Wanted is the biaxial strain in the (001) plane at which the volume per atom of GaP (zinc blende) comes to 20.235 Å³, give or take 0.040 Å³. The answer comes from calculations with PBEsol in VASP. The available settings are limited to -1.6, -0.8, 0, +0.8 and +1.6 %.

The search begins at 0 %, which gives 20.071 Å³. So far the value is too low. It is known that stretching a crystal usually gives it more volume. This points to +0.8 % as the next setting. The result is 20.247 Å³. The target is met at +0.8 %, with 20.247 Å³. That took two runs.